At what biaxial strain in the (0001) plane does the density of Hf4WC5 (R-3m) come to 13.12 g/cm³ within 0.02 g/cm³? I determined this with MACE-MPA-0 calculations in MACE. The available runs cover -1, -0.5, 0, +0.5 and +1 % and nothing in between.

At 0 % the result is 13.20 g/cm³.
At this point the value was too high, and it is known that stretching a crystal usually lowers its density. Following that, I tried +1 %, which gave 13.02 g/cm³.
Drawing a straight line through the last two results puts the target at about +0.44 %. At +0.5 %, the nearest setting I can use, the result is 13.11 g/cm³.
That is close enough, so no further runs were needed.